Task: find which of 10 crystals that contain gold has a longitudinal speed of sound of 4.1 km/s, within 0.1 km/s. Longitudinal speed of sound is calculated one candidate at a time with PET-OMAD-S in UPET. The table lists the mean nearest-neighbour distance of every candidate, taken from earlier calculations.

| candidate | structure | mean nearest-neighbour distance (Å) |
|---|---|---|
| Cu3Au | Cu3Au type | 2.624 |
| Zn3Au | Cu3Au type | 2.738 |
| Cs2AuPBr6 | P4/mmm | 2.809 |
| Ca4InAuN2 | Amm2 | 2.467 |
| CuAgAu | I4mm | 2.672 |
| YAu2 | I4/mmm | 2.976 |
| AuSbTeSe | R3m | 2.831 |
| AgAuI2 | P3m1 | 2.771 |
| AuSbTe2 | R3m | 2.872 |
| CuAu3 | Cu3Au type | 2.807 |

In earlier results for crystals that contain gold, the mean nearest-neighbour distance and the longitudinal speed of sound mostly move in opposite directions. A candidate with a larger mean nearest-neighbour distance is therefore expected to have a lower longitudinal speed of sound.

1. YAu2 is calculated first and gives 3.5 km/s.
2. CuAu3 follows, chosen for its smaller mean nearest-neighbour distance of 2.807 Å. Result: 3.4 km/s.
3. The result for CuAu3 moved away from the target, against the rule of thumb. Mean nearest-neighbour distance is not the only factor. To raise the value, Cu3Au (mean nearest-neighbour distance 2.624 Å, so smaller) is tried: 4.1 km/s.

The result lies within the tolerance, so the search stops at this crystal.